**How the strain along [0001] under uniaxial stress must be set to reach the wanted volume per atom in In2SbP (P3m1)**

Find the strain along [0001] under uniaxial stress that brings the volume per atom of In2SbP (P3m1) to 31.08 Å³ within 0.01 Å³. Calculations use PBE in GPAW 26.7.0. The runs are restricted to 0, +0.5, +1 and +1.5 %, and no other settings are available.

The first run, at 0 %, gives 30.99 Å³. So far the result is too low, and stretching a crystal usually gives it more volume. This points to +0.5 %, where we obtain 31.08 Å³. That lies within the tolerance, and the search is complete after two runs.